Our task is to find the pressure for which the band gap of BAsO4 (I-4) comes to 5.361 eV, allowing a deviation of 0.006 eV. The calculations are done with r2SCAN in VASP. The calculations can only be run at the following settings: 0, 3, 6 and 9 GPa.

To start, we try 6 GPa, which gives 5.482 eV. The result lies above the target, but from a single run the right direction is unknown. A run at 0 GPa gives 5.362 eV. This result meets the target within the tolerance, so we stopped the search at this point.